Sought: the strain along [001] under uniaxial stress that brings the maximum atomic spin moment of FeCuRe2 (Pmm2) to 1.528 μB, within 0.006 μB. Each run uses vdW-DF-cx in SIESTA 5.4.2. The crystal structures were relaxed beforehand with PBE. The available settings are -3.6, -2.4, -1.2 and 0 %. No other setting can be run.

At 0 %, the first calculation gives 1.644 μB.

The first run used the setting at one end of the range, and its result was too high. Only settings on one side remain, so the next run used -1.2 %, which gave 1.607 μB.

A linear estimate puts the target at roughly -3.8 %, so the next run is at -3.6 %, the closest setting. It gives 1.527 μB.

Since the result is within the tolerance, the search ends.